Density of NiAs (NiAs type) versus pressure: search for a target value

The density of NiAs (NiAs type) should reach 8.64 g/cm³, within 0.03 g/cm³. The pressure needed for this is found by LDA calculations in GPAW. Runs can be made at 0, 5, 10 and 15 GPa and at no other settings.

Starting at 0 GPa, the result is 8.20 g/cm³.

The current value is too low, and pressure raises the density. The search therefore moves to 10 GPa, which yields 8.65 g/cm³. With the target of 8.64 g/cm³ met within tolerance, no further run is needed. The search took two runs.